Here is our question. Which of 9 crystals that contain bromine has a band gap of 4.4 eV, within 0.2 eV? We calculate the band gap for one candidate at a time, using optB88-vdW in VASP 6.6.1. For each candidate, the formation energy has been calculated before. These values are collected below.

```
candidate  structure  formation energy (eV/atom)
ZrAsBr          P3m1                       -1.11
Cs2BrCl       P4/mmm                       -2.18
Tl2BrCl       P4/mmm                       -1.13
InAgBrCl        Amm2                       -0.74
Rb2BrCl       P4/mmm                       -2.12
InCuBrCl        Amm2                       -0.66
ScV2BrN2       P-6m2                       -1.12
K2BrCl        P4/mmm                       -2.10
InAuBrCl        Amm2                       -0.60
```

The formation energy is a good guide here. For crystals that contain bromine, earlier results show that a higher formation energy mostly means a smaller band gap. We choose candidates with this in mind.

Our first choice is ScV2BrN2. For it we obtain 0.0 eV.

The target is higher than this. We move to a crystal with a lower formation energy. That is Cs2BrCl, at -2.18 eV/atom. The result is 4.7 eV.

A linear estimate from the last two results places the target near a formation energy of -2.11 eV/atom. The closest remaining candidate is K2BrCl, at -2.10 eV/atom, giving 4.4 eV.

This is the crystal we were looking for. The search stops here.